Among 8 crystals of space group I4/mmm, a crystal with a density of 4.6 g/cm³, within 0.2 g/cm³, is sought. Calculations with PET-MAD-S 1.6 in UPET are carried out for one candidate after another.

Known values of the mean atomic mass for the candidates are given in the following table.

| candidate | mean atomic mass (u) |
|---|---|
| Li2CN2 | 11 |
| Ca2HfSe4 | 82 |
| Ti2Nb2C3N | 41 |
| MoSi2 | 51 |
| Ba2ZnH6 | 38 |
| Nb7V | 88 |
| Hf2NbMo2C5 | 70 |
| K2Na3Cl5 | 32 |

Earlier results for crystals of space group I4/mmm show that those with a higher mean atomic mass mostly have a higher density. This was used to guide the choice of candidates.

1. First, K2Na3Cl5 is calculated, giving a density of 2.1 g/cm³.
2. A crystal with a higher mean atomic mass is required, as the last value is too low. MoSi2, whose mean atomic mass is 51 u, yields 6.3 g/cm³.
3. A straight line through the last two results puts the target at a mean atomic mass of about 43 u. Of the remaining candidates, Ti2Nb2C3N comes closest with 41 u, and it gives 6.5 g/cm³.
4. The result for Ti2Nb2C3N has moved away from the target, against the rule of thumb, so the mean atomic mass is not all that counts. The search is continued. With the result too high, Ba2ZnH6 is taken next, as its mean atomic mass of 38 u is lower. It gives 4.7 g/cm³.

The target of 4.6 g/cm³ is matched within the tolerance by this crystal, and the search was closed after four runs.